**Which of the crystals of two elements reaches a chosen minimum direct gap**

The task is to find, among 8 crystals of two elements, a crystal with a minimum direct gap of 8.463 eV within 0.200 eV. We use N12-SX in VASP 6.6.1 and treat the candidates one by one. The crystal structures used here come from an earlier relaxation with r2SCAN.

The following table lists the mean atomic mass of each candidate, which is known beforehand.

| candidate | structure | mean atomic mass (u) |
|---|---|---|
| SiGe3 | P-3m1 | 61 |
| SiO2 | P3_221 | 20 |
| MgO | CsCl type | 20 |
| GaN | wurtzite | 42 |
| LaAs2 | P2_1/c | 96 |
| SiS2 | P3_221 | 31 |
| GaP | zinc blende | 50 |
| SiSe2 | P3_221 | 62 |

The choice of the next candidate follows a trend seen in earlier results for crystals of two elements: a higher mean atomic mass mostly comes with a smaller minimum direct gap.

1. The search starts with LaAs2. Its minimum direct gap is 1.234 eV.
2. Since the result falls short of the target, the next candidate has a lower mean atomic mass. We take SiO2 (20 u) and find 8.383 eV.

After two runs, SiO2 yields 8.383 eV and so meets the target.